## A search of crystals that contain magnesium by shear modulus

Among 14 crystals that contain magnesium, one with a shear modulus of 35 GPa is wanted. Results within 2 GPa count as a match. The shear modulus comes from PBE calculations in VASP, done for one candidate after another.

The table below lists the volume per atom of each candidate. These values come from earlier calculations.

```
candidate           volume per atom (Å³)
Mg2TeSe (P4/mmm)                  23.880
MgGa2P2 (P6_3/mmc)                19.692
NaLiMgC2O6 (R3)                   10.658
MgHgSe2 (P-4m2)                   28.760
MgTiO3 (R3c)                      10.486
MgZnCd2Te4 (Cm)                   34.065
Mg3Zn2CdS6 (P3m1)                 22.566
Rb2Mg2BiSb (P4mm)                 35.884
Mg2ZrGeO6 (R3)                    10.898
CaMgHN (I4_1md)                   13.603
Sr2MgWO6 (Fm-3m)                  12.772
MgZnGa4O8 (F-43m)                 10.814
MgBeSe2 (P6_3mc)                  21.954
MgHg2N2 (P-3m1)                   14.687
```

The choice of candidate follows earlier results. For crystals that contain magnesium, the shear modulus mostly falls as the volume per atom rises.

1. The search begins with Sr2MgWO6. Its shear modulus is 82 GPa.
2. The last result is above the target. So I looked for a larger volume per atom. MgHgSe2 has a volume per atom of 28.760 Å³ and gives 15 GPa.
3. A linear estimate from the last two results gives a volume per atom of about 23.987 Å³. The closest remaining candidate is Mg2TeSe, at 23.880 Å³. Its result is 35 GPa.

The target of 35 GPa is met within the tolerance. The search over crystals took three runs.